The aim was to find the biaxial strain in the (001) plane that brings the in-plane stress of Zn3SbP (Pmm2) to 1.248 GPa, within 0.200 GPa. I calculated it with LDA in SIESTA. I can only run the calculation at the following settings: -2.4, -1.2, +1.2 and +2.4 %.

The first run, at +2.4 %, gives 2.176 GPa. The current value is too high. From physics, more stretching needs more tensile stress. The next setting is therefore +1.2 %, and there the value is 1.168 GPa. That result lies close enough to the target of 1.248 GPa, and the search stops after two runs. Interpolated between the runs, the value of exactly 1.248 GPa lies at about +1.30 %.